### Searching crystals that contain oxygen for a target refractive index

We seek, among 9 crystals that contain oxygen, a crystal whose refractive index equals 1.88 to within 0.01, calculating the refractive index of each candidate in turn with the unnamed code using r2SCAN+D4. The table below lists the band gap of each candidate, taken from earlier calculations.

```
candidate  structure  band gap (eV)
Ca2MgO3        P-3m1            4.6
Sr3CaO4        Pm-3m            3.8
ZnO2            Pa-3            2.9
MgZnIn4O8      F-43m            2.3
Ca2CdO3        P-3m1            3.1
Ga4CN2O        I-42m            2.0
SrMg2O3         Immm            4.1
LaAlO3          R-3c            4.4
KClO3         P2_1/m            5.9
```

Earlier results for crystals that contain oxygen show that those with a larger band gap mostly have a lower refractive index, and this trend guided the choice of candidates. SrMg2O3 is taken as the first candidate and yields 1.81. Since the target is undershot, the next candidate is Sr3CaO4, whose band gap is smaller at 3.8 eV, and it returns 1.88. The crystal thus satisfies the requirement, and the search concluded after two runs.